Question: which of 11 films with (110) faces has an electron affinity of 4.23 eV, within 0.08 eV? We calculate the electron affinity with PBE in GPAW 26.7.0, one candidate at a time. Before these calculations, the structures had been relaxed with PBEsol.

Known band gaps of the candidates, from earlier calculations:

| candidate | crystal structure | film | band gap (eV) |
|---|---|---|---|
| PbTe(110) | rock salt | 13.6 Å | 0.722 |
| MgO(110) | rock salt | 13.4 Å | 2.177 |
| ZnSe(110) | zinc blende | 13.9 Å | 1.777 |
| InAs(110) | zinc blende | 6.5 Å | 0.395 |
| In2Se3(110) | Imm2 | 11.6 Å | 1.253 |
| MgCdSe2(110) | I-42d | 8.5 Å | 2.093 |
| LiF(110) | rock salt | 9.9 Å | 6.099 |
| AlSb(110) | zinc blende | 19.6 Å | 0.624 |
| MgCdS2(110) | P4/mmm | 10.6 Å | 0.458 |
| SrCaPBr(110) | – | 9 Å, Ca at the surface | 0.626 |
| TiC(110) | zinc blende | 6.7 Å | 0.331 |

The choice is guided by earlier results for films with (110) faces, in which a larger band gap mostly meant a smaller electron affinity.

1. The first crystal calculated is InAs(110). Result: 4.48 eV.
2. Since that is too high, we pick a crystal with a larger band gap, namely PbTe(110) at 0.722 eV. It gives 3.96 eV.
3. Too low, so we go to a smaller band gap: MgCdS2(110) (0.458 eV), which gives 4.38 eV.
4. Too high, so we go to a larger band gap: SrCaPBr(110) (0.626 eV), which gives 2.67 eV.
5. The result is below the target, so we move to a smaller band gap. AlSb(110) has 0.624 eV and gives 4.20 eV.

That matches the target of 4.23 eV, so this crystal is the one, found after five runs.